Target: density of GeO2 (rutile) equal to 5.80 g/cm³, within 0.01 g/cm³. The biaxial strain in the (001) plane needed is found from PBE calculations in VASP. Only the settings 0, +0.8, +1.6 and +2.4 % are available for calculation.

Starting at 0 %, a value of 5.94 g/cm³ is found. Because stretching a crystal usually lowers its density, and the value obtained so far is too high, the search was moved to +1.6 %. This run gave 5.80 g/cm³. The result lies within the tolerance of the target, so the search was ended after two runs.